The question is which of 9 crystals of three elements has a density of states at the Fermi level of 0.231 states/eV per atom. A tolerance of 0.020 states/eV per atom is allowed. Each candidate is calculated one at a time with RPBE in Quantum ESPRESSO 7.5. Before these calculations, the structures had been relaxed with PBEsol.

We already know the mean atomic mass of every candidate. The table lists these values.

| candidate | structure | mean atomic mass (u) |
|---|---|---|
| TiNbS4 | Cmmm | 44.8 |
| GaInBi2 | R3m | 150.6 |
| CoNiB2 | Pmn2_1 | 34.8 |
| GaInSb2 | R3m | 107.0 |
| SrZrC4 | C2/m | 37.8 |
| SrHfC4 | C2/m | 52.4 |
| Nb3CrN4 | Imm2 | 48.3 |
| Al2BiP | R3m | 73.5 |
| Mn3TeO6 | R3 | 38.8 |

Earlier results for crystals of three elements show a pattern. Those with a higher mean atomic mass mostly have a lower density of states at the Fermi level. This guides the choice. The first calculation is for GaInSb2. It yields 0.007 states/eV per atom. The value is too low. We choose SrHfC4, whose mean atomic mass is lower, at 52.4 u. It returns 0.243 states/eV per atom. This crystal is the one we were looking for. The search ends.